### Search over strain along [110] under uniaxial stress for a target minimum direct gap of ZrHfO4 (P-4m2)

For ZrHfO4 (P-4m2), the question was at which strain along [110] under uniaxial stress its minimum direct gap would equal 4.062 eV, within 0.010 eV. It was answered with LDA calculations run in FLEUR MaX-R8.1. The structures used here had first been relaxed with PBE. No runs were possible at settings other than 0, +1, +2 and +3 %.

At 0 %, the first result was 4.227 eV.

Starting from an extreme setting gave a value that was too high. With every remaining setting on one side, +2 % was tried next, and the result was 4.064 eV. The result matched the target of 4.062 eV within the tolerance, and no further runs were made.